The question is which of these 12 crystals of space group C2/m has a bulk modulus of 129.86 GPa, within 8.00 GPa. The bulk modulus is calculated with MACE-MPA-0 in MACE, one candidate at a time.

For each candidate, the volume per atom from earlier calculations is as follows.

| candidate | volume per atom (Å³) |
|---|---|
| Ta2Co3IrRu2 | 13.7 |
| TaNbC2 | 11.3 |
| HfTi2Nb3C6 | 11.2 |
| Zr2TiSiO8 | 11.2 |
| YSc3In2P6 | 20.5 |
| Co2Ir | 12.4 |
| TiNbSi4 | 14.6 |
| Co3Ni2Si10 | 13.1 |
| YAlSi2O7 | 11.3 |
| CaZrCo4Si4 | 14.2 |
| Ba2ZrRuO6 | 14.7 |
| GeSnBi4Te8 | 32.9 |

Among crystals of space group C2/m, a larger volume per atom has mostly gone with a lower bulk modulus in earlier results, so the next candidate is chosen accordingly. First up is TaNbC2. Its bulk modulus comes out at 359.21 GPa. Too high. The next candidate is GeSnBi4Te8, whose volume per atom is larger at 32.9 Å³, and it gives 36.86 GPa. That is too low, so the next pick has a smaller volume per atom: YSc3In2P6, with 20.5 Å³. It gives 86.73 GPa. The result is below the target, so I moved to a crystal with a smaller volume per atom, namely Ba2ZrRuO6 at 14.7 Å³. It gives 129.33 GPa. The value is acceptably close to 129.86 GPa, which makes this crystal the answer.